The target is a mean nearest-neighbour distance of 1.560 Å (within 0.001 Å) for BN (wurtzite). Calculations with PET-MAD-S 1.6 in UPET locate the required pressure. Within this study, simulations are restricted to 0, 2, 4 and 8 GPa.

A first calculation at 4 GPa returns 1.555 Å.

Physical reasoning sets the next step: pressure usually brings the atoms closer together. As the value is too low, the search continues at 2 GPa and obtains 1.558 Å.

A straight line through the last two runs reaches the target near 0.7 GPa. The nearest available setting, 0 GPa, gives 1.560 Å.

This value is within the tolerance, and the search stops here after three runs.